We search 10 crystals of space group R-3m for a bulk modulus of 194 GPa. The tolerance is 6 GPa. Candidates are calculated one after the other with LDA in SIESTA 5.4.2. Earlier calculations give the mean nearest-neighbour distance of each candidate:

| candidate | mean nearest-neighbour distance (Å) |
|---|---|
| CaPbSe2 | 2.952 |
| MgPbSe2 | 2.828 |
| Sn2TeSe | 3.021 |
| Sc2Te3 | 2.828 |
| Bi2Te2Se | 3.054 |
| As | 2.550 |
| CuPdO2 | 1.932 |
| SrPbSe2 | 3.059 |
| ZrAg | 2.932 |
| Ge2SeS | 2.712 |

Earlier results for crystals of space group R-3m show that a larger mean nearest-neighbour distance mostly goes with a lower bulk modulus. This guides the choice.

1. We start with SrPbSe2. It gives 54 GPa.
2. Since the value is too low, we try CuPdO2. Its mean nearest-neighbour distance of 1.932 Å is smaller. The result is 201 GPa.
3. Since the value is too high, we try As. Its mean nearest-neighbour distance of 2.550 Å is larger. The result is 60 GPa.

We report a negative result. Based on the data and the selection rule, the sought crystal should have a mean nearest-neighbour distance from 1.932 Å to 2.550 Å. The remaining candidates all lie outside this interval. CuPdO2 came closest, with 201 GPa.